Calculations with LAK in VASP 6.6.1 are made for one candidate at a time, to find which of 16 crystals that contain tantalum has a density of 5.58 g/cm³ within 0.30 g/cm³.

The table below gives the mean atomic mass, which is known beforehand for each candidate.

| candidate | mean atomic mass (u) |
|---|---|
| TaO2 (rutile) | 71.0 |
| TaNbRu2 (I4/mmm) | 119.0 |
| HfTaSiC (R3m) | 99.9 |
| TaMoCN (R3m) | 75.7 |
| Ta3C2N (R32) | 96.8 |
| Ta2N (P-31m) | 125.3 |
| ZrTa2SiC4 (P3m1) | 66.2 |
| TaRuAs (half-Heusler) | 119.0 |
| TaNbN2 (P-6m2) | 75.5 |
| LiTaO3 (R3c) | 47.2 |
| Ti2TaNi2Si3 (Pm) | 59.8 |
| TaNbRu2 (P4/mmm) | 119.0 |
| TaAl5 (P6_322) | 52.6 |
| ScTaSn2O6 (Fm-3m) | 55.9 |
| HfTaN2 (P-6m2) | 96.9 |
| HfTa2MoC4 (R3m) | 85.5 |

It is known from earlier results for crystals that contain tantalum that the density is mostly higher when the mean atomic mass is higher. The search is directed accordingly. TaNbRu2 (I4/mmm) is calculated first and yields 11.97 g/cm³. This is too high, so a crystal with a lower mean atomic mass is taken next: Ti2TaNi2Si3, with 59.8 u. It gives 6.92 g/cm³. Since the target has been exceeded, TaAl5 is chosen for its lower mean atomic mass of 52.6 u, and it gives 5.44 g/cm³. The target value of 5.58 g/cm³ is reached with this crystal, after three runs in total.